The question is at which biaxial strain in the (10-10) plane the density of Ga2InCuO4 (P-6m2) reaches 6.496 g/cm³, within 0.010 g/cm³. This is answered by calculations with PBE in CP2K 2026.2. The available settings are limited to -1.6, -0.8, 0, +0.8 and +1.6 %.

The initial run was done at 0 % and yields 6.364 g/cm³.

The value so far is too low. Since stretching a crystal usually lowers its density, the next run uses -0.8 %, which gives 6.433 g/cm³.

The linear estimate based on the last two points is about -1.53 %. Since -1.6 % is the nearest setting that can be used, it was run next and yields 6.502 g/cm³.

This falls within the tolerance, so the search is complete after three runs.